Calculations with LDA in CP2K 2026.2 are used to find the biaxial strain in its plane at which SnS2 (single layer) has an electron affinity of 5.51 eV, within 0.01 eV. The available settings are limited to 0, +1, +2 and +3 %.

A first run is made at 0 % and gives 5.42 eV. The first run was made at one end of the available settings, and its value was too low. Only settings on one side remain, so +1 % was run next. It gave 5.47 eV. A straight line through the last two runs reaches the target at about +1.8 %. The nearest available setting, +2 %, gives 5.51 eV. With this, 5.51 eV is reached within the tolerance, and no further setting is tried.